At which pressure does the lattice parameter c of Si5Ge6Pb (P3m1) come to 20.1811 Å, within 0.0100 Å? This is answered with calculations using BEEF-vdW in VASP. The choice is limited to 0, 0.5, 1 and 1.5 GPa, because runs were possible only at these settings.

The search begins at 1 GPa, and the result there is 20.2041 Å. Up to this point the value was too high. It is known that pressure usually shortens the lattice parameters, so the search moved to 1.5 GPa and obtained 20.1562 Å. The target of 20.1811 Å lies between the results for 1 GPa and 1.5 GPa, which are neighbours among the available settings. Neither result is within the tolerance, so the search found no matching setting. The nearest is 1 GPa at 20.2041 Å, and linear interpolation puts the target at about 1.24 GPa.